Biaxial strain in the (001) plane required for a given mean nearest-neighbour distance in NiGe (Pnma)

At what biaxial strain in the (001) plane does the mean nearest-neighbour distance of NiGe (Pnma) come to 2.331 Å, within 0.001 Å? Calculations with WC in SIESTA 5.4.2 answer this. The computed data cover only the settings -3, -2, -1 and 0 %.

Initially, at 0 %, the value is 2.336 Å.

With the current value too high, the search moves to -1 %, because stretching a crystal usually moves its atoms apart. This setting gives 2.331 Å.

The result matches the target of 2.331 Å within the tolerance, so the search ends after two runs.